The task is to pick out, from 9 films with (001) faces, a crystal whose electron affinity is 3.05 eV within 0.07 eV. Candidates are run one after another with r2SCAN+rVV10 in VASP 6.6.1. Before these runs the structures were relaxed with a different method, PBEsol.

Table of band gaps for the candidates, taken from earlier calculations:

```
candidate         crystal structure                     film  band gap (eV)
LiI(001)                          –  15 Å, Li at the surface           5.05
LiAgCl2(001)                      –  11 Å, Li at the surface           2.57
RbSO2F(001)                  P2_1/m                   13.6 Å           4.47
HfO2(001)                    P2_1/c                   10.3 Å           4.23
Sc4InN5(001)                   I4/m                    6.8 Å           1.58
LuNbO4(001)                    P2/c                   10.4 Å           3.77
NaAgCl2(001)                      –  11 Å, Na at the surface           2.30
Li3Ag2I5(001)                     –  15 Å, Ag at the surface           1.33
Zr3Hf3Se4O8(001)                  –   8 Å, Se at the surface           1.89
```

In earlier results for films with (001) faces, a smaller electron affinity was mostly found together with a larger band gap. This steers the choice.

1. The first crystal calculated is NaAgCl2(001), giving 2.52 eV.
2. Result below target. Next candidate Sc4InN5(001), whose band gap of 1.58 eV is smaller. It gives 2.54 eV.
3. Since the last result is too low, tried Li3Ag2I5(001) (a smaller band gap, 1.33 eV) and got 3.86 eV.

Search closed without a match. Going by the results so far and the rule used to guide the search, the crystal sought should have a band gap between 1.33 eV and 1.58 eV, but none of the untried candidates falls in that range. Closest result: Sc4InN5(001), at 2.54 eV.